### Finding a crystal with a chosen electron affinity among films with (100) faces that contain oxygen

An electron affinity of 4.105 eV, to within 0.100 eV, is sought among 12 films with (100) faces that contain oxygen. Each candidate in turn is calculated with PBE in VASP 6.6.1.

For each candidate, the mean nearest-neighbour distance is already known from previous calculations and is tabulated below.

```
candidate	crystal structure	film	mean nearest-neighbour distance (Å)
Sr2ZrTiO6(100)	I4/m	11.4 Å	2.061
Mg3Zn2O5(100)	C2/m	4.4 Å	1.909
HgWTeO6(100)	P-42_1m	10.6 Å	1.890
GeO2(100)	rutile	4.5 Å	1.837
LaNbSi2O8(100)	I-4m2	3.5 Å	1.732
LaZnSbO(100)	P4/nmm	6.4 Å	2.476
LaCuTeO(100)	P4/nmm	8.4 Å	2.419
HfSiO4(100)	I-4m2	3.7 Å	1.773
LaAlO3(100)	I4/mcm	5.4 Å	1.958
CdSO4(100)	Pmn2_1	13.2 Å	1.619
KLaPdO3(100)	C2/m	19.6 Å	2.229
SnCO4(100)	I-4	4.8 Å	1.506
```

Previous work on films with (100) faces that contain oxygen shows that a larger mean nearest-neighbour distance usually goes with a smaller electron affinity. Within films with (100) faces that contain oxygen, this serves as a guide when choosing which candidate to calculate.

For GeO2(100), the first candidate, the electron affinity comes out at 6.081 eV.

The result is above the target, which points to a crystal with a larger mean nearest-neighbour distance. LaCuTeO(100), whose mean nearest-neighbour distance is 2.419 Å, gives 1.969 eV.

The last two results, taken on a straight line, point to a mean nearest-neighbour distance of about 2.117 Å. Of those still untried, Sr2ZrTiO6(100) (2.061 Å) lies closest, and it gives 3.073 eV.

The result is below the target, which points to a crystal with a smaller mean nearest-neighbour distance. HgWTeO6(100), whose mean nearest-neighbour distance is 1.890 Å, gives 5.128 eV.

On a straight line through the two latest results, the target corresponds to a mean nearest-neighbour distance of about 1.975 Å. Among the remaining candidates LaAlO3(100) is nearest, with 1.958 Å. Its value is 2.106 eV.

A linear estimate from the last two results places the target at a mean nearest-neighbour distance of about 1.913 Å. The nearest remaining candidate is Mg3Zn2O5(100), at 1.909 Å, which yields 4.072 eV.

Being within the tolerance, this crystal satisfies the search, and no further candidates are examined.